We looked for the pressure at which the lattice parameter a of SiGe (zinc blende) comes to 5.56 Å, allowing a tolerance of 0.01 Å. Each run used PBE in CP2K. Bear in mind that we can only look at 0, 2, 4 and 6 GPa, since those are the settings for which runs can be done here.

The first run, at 0 GPa, gives 5.60 Å. The value so far is too high. Since pressure usually shortens the lattice parameters, the next setting to try is 4 GPa, which gives 5.51 Å. A straight-line estimate through the last two runs lands at about 1.8 GPa. Since 2 GPa is the nearest available setting, that was run next, giving 5.56 Å. At 2 GPa the result is 5.56 Å, close enough to 5.56 Å. The search took three runs.